## Mn4N (Pm-3m): setting the magnetocrystalline anisotropy per volume by means of the biaxial strain in the (110) plane

To determine the biaxial strain in the (110) plane at which Mn4N (Pm-3m) attains a magnetocrystalline anisotropy per volume of 0.02 MJ/m³, within 0.01 MJ/m³, a series of LDA calculations was carried out in the unnamed code. Only the settings -1.5, 0, +1.5 and +3 % can be examined, as the runs are restricted to these values.

Starting at −1.5 %, the calculation gives 0.05 MJ/m³.

With the first run placed at one end of the range of settings and its result too high, the remaining candidates all lay on one side, and the following run, at +1.5 %, gave -0.05 MJ/m³.

A straight line through the last two results reaches the target at about −0.6 %. The nearest available setting is 0 %, which gives 0.00 MJ/m³.

The search ended without a suitable setting. The target of 0.02 MJ/m³ lies between the results for the neighbouring settings −1.5 % and 0 %, but neither comes within the tolerance. The closer of the two is 0 %, with 0.00 MJ/m³, and a straight line between the two results reaches the target at about −0.6 %.